# Finding the strain along [001] under uniaxial stress at which Sr2InCu3O7 (Pmmm) reaches a given volume per atom

To find the strain along [001] under uniaxial stress that gives Sr2InCu3O7 (Pmmm) a volume per atom of 12.81 Å³ within 0.01 Å³, I ran PBE calculations in the unnamed code. The available settings for runs are -1, 0, +1 and +2 %, and no others.

At 0 %, the first run gives 12.66 Å³. The value so far is too low. Since stretching a crystal usually gives it more volume, the next run was +1 %, which gave 12.73 Å³.

From a straight line through the last two points, the target falls at about +2.1 %. At +2 %, the nearest setting, the result is 12.81 Å³. That is within the tolerance of the target, so the search ends here.